Choosing the share of Mg replaced by Be for a wanted density of MgGeP2 (I-42d)

The density of MgGeP2 (I-42d) should come to 3.113 g/cm³, within 0.020 g/cm³. Runs with PBEsol in VASP 6.6.1 search for the share of Mg replaced by Be that gives it. Settings are limited to 0, 25, 50, 75 and 100 %.

At 100 %, the first run gives 3.454 g/cm³. Because the first run already sits at the end of the available range and its result is too high, the search continues on the one remaining side with 75 %, which yields 3.325 g/cm³.

A straight line through the last two runs reaches the target at about 34 %. The nearest available setting, 25 %, gives 3.099 g/cm³. The target, 3.113 g/cm³, is reached within tolerance, so the search ends here after three runs.

The runs described above are listed below in the order they were made.

```
share replaced (%)  density (g/cm³)
100                           3.454
75                            3.325
25                            3.099
```